Screening films with (100) faces for a given ionisation energy

Which of 8 films with (100) faces has an ionisation energy of 6.438 eV, within 0.060 eV? I calculate the ionisation energy one candidate at a time with PBEsol in GPAW 26.7.0 with local orbitals. The crystal structures were relaxed beforehand with r2SCAN. For each candidate, the band gap is already known from earlier calculations:

```
candidate,crystal structure,film,band gap (eV)
Cd3SeS2(100),Imm2,8.4 Å,1.57
SiGe(100),Ama2,"5.9 Å, H-capped",1.47
ScTaO4(100),I-4m2,5.9 Å,2.08
Cd2SeS(100),Pmn2_1,8.4 Å,1.52
In3As2P(100),I-4m2,8.5 Å,1.00
ZrHfS4(100),I-4m2,10.1 Å,0.80
SiO2(100),I4_1/amd,5.3 Å,4.13
Sc2GeTe4(100),I-4m2,5.8 Å,0.83
```

Among films with (100) faces, a larger band gap has mostly gone with a higher ionisation energy in earlier results. This guides which candidate I try next.

My first run is for In3As2P(100). The ionisation energy is 4.937 eV.

That is too low, so I turn to a crystal with a larger band gap: SiO2(100), at 4.13 eV. It gives 6.755 eV.

The result is above the target. Next is ScTaO4(100), whose band gap is smaller at 2.08 eV. It gives 6.403 eV.

This crystal meets the target, which ends the search after three runs.